The question is at which share of Ga replaced by Al the mean nearest-neighbour distance of Ga2O3 (C2/m) reaches 1.8037 Å, within 0.0030 Å. Calculations with SevenNet-0 in SevenNet 0.13.0 answer it. The only settings that can be computed are 0, 25, 50, 75 and 100 %.

The first run is at 0 %. It gives 1.8865 Å. With the starting setting at the edge of what is available and its result above the target, the search can only proceed in one direction. It moves to 50 %, where the calculation returns 1.8189 Å. The value moved toward the target without reaching it. The search continues in the same direction at 75 %. It yields 1.8114 Å.

The last step moved toward the target but fell short. So the next setting is 100 %, further along. The result is 1.8032 Å. This is within the tolerance of the target. The search stops here. By interpolation, the setting for exactly 1.8037 Å is about 98.5 %.